**Dependence of the density of states near the Fermi level of Co2Pd4Si3 (Amm2) on thickness of a film with (010) faces**

At what thickness of a film with (010) faces does the density of states near the Fermi level of Co2Pd4Si3 (Amm2) come to 0.628 states/eV per atom, within 0.004 states/eV per atom? Calculations with PBEsol in VASP answer this. The computed data cover only the settings 5.2, 10.3, 15.5 and 20.6 Å.

Initially, at 10.3 Å, the value is 0.666 states/eV per atom. As the value is too high and the trend unknown, a second run at 15.5 Å yields 0.647 states/eV per atom. The last step went the right way but not far enough, so 20.6 Å is next, giving 0.628 states/eV per atom. The result matches the target of 0.628 states/eV per atom within the tolerance, so the search ends after three runs.